Among 12 crystals that contain cobalt, a crystal with a transverse speed of sound of 3.715 km/s, within 0.060 km/s, was sought. The transverse speed of sound was calculated for one candidate at a time with MACE-MPA-0 in MACE 0.3.16. The table below lists the mean nearest-neighbour distance of each candidate as known from earlier calculations.

| candidate | mean nearest-neighbour distance (Å) |
|---|---|
| Co2P (antifluorite) | 2.228 |
| Co4Ni8PdPt (P2/m) | 2.478 |
| Ti4Co7Si6 (Im-3m) | 2.388 |
| CoCu2 (CdI2 type) | 2.518 |
| CoW4P (P4/mcc) | 2.465 |
| CoPdSi2 (P2_1) | 2.378 |
| Co3RuSi8 (C2/m) | 2.329 |
| CoNiSn8 (C222) | 2.701 |
| Al5Co (P2/m) | 2.611 |
| Ta2CoW (Heusler) | 2.732 |
| CoNiSiGe (Pmn2_1) | 2.301 |
| CoNi3Cu4 (R3m) | 2.504 |

Earlier results for crystals that contain cobalt show that those with a larger mean nearest-neighbour distance mostly have a lower transverse speed of sound. This trend guided the choice of candidates.

The search starts with CoW4P, which gives 2.533 km/s. Too low. Moving to a smaller mean nearest-neighbour distance, the next candidate is Co2P (2.228 Å), which yields 3.723 km/s. This crystal is the one sought, and the search ends after two runs.